## Looking through crystals that contain carbon for the estimated Vickers hardness we are after

The goal is an estimated Vickers hardness of 9.32 GPa, within 0.80 GPa. The candidates are 16 crystals that contain carbon. We compute them one by one using PET-MAD-S 1.6 in UPET 0.3.1.

Here is the mean nearest-neighbour distance of each candidate. We know these from earlier calculations.

| candidate | structure | mean nearest-neighbour distance (Å) |
|---|---|---|
| Si5Ge2C5 | Pmm2 | 1.9211 |
| Si7C | I-42m | 2.0930 |
| GeSn3C2 | Cmc2_1 | 2.2707 |
| Si4GeC5 | I-4m2 | 1.8990 |
| Si4SnC5 | Cm | 1.9074 |
| Si22SnC | Amm2 | 2.2600 |
| Si2Ge2SnC | Cm | 2.1352 |
| Ge7C | Amm2 | 2.2393 |
| Si5Ge4SnC2 | Cm | 2.1283 |
| Ge5C3 | P-43m | 2.0821 |
| Si8GeSn6C | Cm | 2.3434 |
| SiC7 | P-43m | 1.6317 |
| Si3C | P-4m2 | 2.0454 |
| Si4Ge5Sn2C | Cm | 2.3105 |
| Si4Ge4SnC | Cm | 2.2353 |
| Si7SnC8 | Pm | 1.8960 |

We can lean on earlier results for crystals that contain carbon. In those, the estimated Vickers hardness is mostly lower where the mean nearest-neighbour distance is larger. So we pick candidates with that in mind. First up is Si4Ge5Sn2C, which gives 6.58 GPa. We fell short. So we pick GeSn3C2, which has a smaller mean nearest-neighbour distance of 2.2707 Å. The result is 7.91 GPa. Below target. We go to Ge7C, with its smaller mean nearest-neighbour distance of 2.2393 Å, and get 6.27 GPa. The rule of thumb fails for Ge7C. Its result is further from the target. The mean nearest-neighbour distance is only part of the picture. We fell short. So we pick Si4Ge4SnC, which has a smaller mean nearest-neighbour distance of 2.2353 Å. The result is 8.26 GPa. That is too low. So we want a crystal whose mean nearest-neighbour distance is smaller. We take Si2Ge2SnC, with a mean nearest-neighbour distance of 2.1352 Å. It gives 7.90 GPa. With Si2Ge2SnC, we got further from the target. The rule of thumb did not hold here. The mean nearest-neighbour distance clearly is not the whole story. We fell short. So we pick Si5Ge4SnC2, which has a smaller mean nearest-neighbour distance of 2.1283 Å. The result is 9.47 GPa. That result falls inside the tolerance. The search ends here with this crystal, after six runs.